### Finding the share of Si replaced by Al that gives TiSi2 (Cmcm) the wanted mean nearest-neighbour distance

The aim here is to find the share of Si replaced by Al at which TiSi2 (Cmcm) has a mean nearest-neighbour distance of 2.56 Å, within 0.01 Å. The calculations use PBEsol in the unnamed code. Keep in mind that results exist only at 0, 37.5, 50, 75 and 100 %.

We start at 50 %, which gives 2.59 Å.

The target is lower than that, but one point isn't enough to know which way to go. A run at 100 % gives 2.72 Å.

The last two points, joined by a straight line, hit the target at about 38 %. At 37.5 %, the nearest setting on offer, the result is 2.56 Å.

This is close enough to the target of 2.56 Å, and the search ends after three runs.

The table below lists every run from the text above, from first to last.

| share replaced (%) | mean nearest-neighbour distance (Å) |
|---|---|
| 50 | 2.59 |
| 100 | 2.72 |
| 37.5 | 2.56 |